Our aim was to locate the biaxial strain in the (0001) plane at which ZnGaPS (R3m) has a mean nearest-neighbour distance of 2.3418 Å, allowing a deviation of 0.0005 Å, and we did this through a series of r2SCAN calculations in GPAW 26.7.0. The set of settings we were able to run comprises -1.5, -1, -0.5 and 0 % and nothing else.

At 0 %, the first calculation returned 2.3431 Å. The value obtained so far was too high, and since stretching a crystal usually moves its atoms apart, the search moved to -1 %, which gave 2.3363 Å.

The target therefore lies between the results at -1 % and 0 %, so we ran next at -0.5 %, which lies between them, and obtained 2.3404 Å. The search ended without a setting that meets the tolerance. The target of 2.3418 Å lies between the results for the neighbouring settings -0.5 % and 0 %, but neither comes close enough, and the nearer of the two is 0 % with 2.3431 Å. A straight line between the two results reaches the target at about -0.24 %.